To find a crystal with a maximum zone-centre phonon frequency without LO shift of 503.8 cm⁻¹ within 20.0 cm⁻¹ among 17 crystals that contain barium, candidates are calculated one after another with MACE-MPA-0 in MACE.

Earlier calculations give the volume per atom of each candidate, listed in the table below.

```json
[
  {"candidate": "BaZr2SnO6", "structure": "Pmm2", "volume per atom (Å³)": 15.37},
  {"candidate": "BaAu2O2", "structure": "I4_1/amd", "volume per atom (Å³)": 19.32},
  {"candidate": "Ba2MnSnO6", "structure": "P-3m1", "volume per atom (Å³)": 15.69},
  {"candidate": "Ba2SrZr3O9", "structure": "P4/mmm", "volume per atom (Å³)": 15.20},
  {"candidate": "BaMgZrTiO6", "structure": "F-43m", "volume per atom (Å³)": 13.41},
  {"candidate": "BaCd", "structure": "CsCl type", "volume per atom (Å³)": 38.30},
  {"candidate": "Ba2CdOsC6", "structure": "Fm-3m", "volume per atom (Å³)": 16.81},
  {"candidate": "Ba3CaAs2O", "structure": "P4/mmm", "volume per atom (Å³)": 36.75},
  {"candidate": "BaZrS3", "structure": "P3m1", "volume per atom (Å³)": 25.77},
  {"candidate": "Ba2Cu3O5", "structure": "Cmmm", "volume per atom (Å³)": 15.54},
  {"candidate": "BaCO3", "structure": "R3m", "volume per atom (Å³)": 16.12},
  {"candidate": "BaTiAl2O6", "structure": "P2_1/m", "volume per atom (Å³)": 14.12},
  {"candidate": "BaMgZrHfO6", "structure": "I-4", "volume per atom (Å³)": 13.63},
  {"candidate": "BaPdO3", "structure": "P6_3/mmc", "volume per atom (Å³)": 15.42},
  {"candidate": "Ba2MgWO6", "structure": "Fm-3m", "volume per atom (Å³)": 13.93},
  {"candidate": "Ba2AlOsO6", "structure": "Fm-3m", "volume per atom (Å³)": 12.78},
  {"candidate": "BaCaAl8", "structure": "Cmmm", "volume per atom (Å³)": 22.42}
]
```

For crystals that contain barium, earlier results link a larger volume per atom with a lower maximum zone-centre phonon frequency without LO shift in most cases, which indicates where to look next.

First, BaPdO3 is calculated, giving a maximum zone-centre phonon frequency without LO shift of 545.0 cm⁻¹. This is too high, so a crystal with a larger volume per atom is next: Ba2CdOsC6, with 16.81 Å³. It gives 699.1 cm⁻¹. Contrary to the rule of thumb, Ba2CdOsC6 takes the value further from the target, which shows that the volume per atom alone does not decide it. The search goes on. A value that is too high calls for a larger volume per atom, so BaCaAl8, whose volume per atom is 22.42 Å³, is calculated next, giving 332.5 cm⁻¹. A straight line through the last two results puts the target at a volume per atom of about 19.80 Å³. Of the remaining candidates, BaAu2O2 comes nearest with 19.32 Å³ and gives 497.5 cm⁻¹. This is the crystal that matches 503.8 cm⁻¹, found after four runs.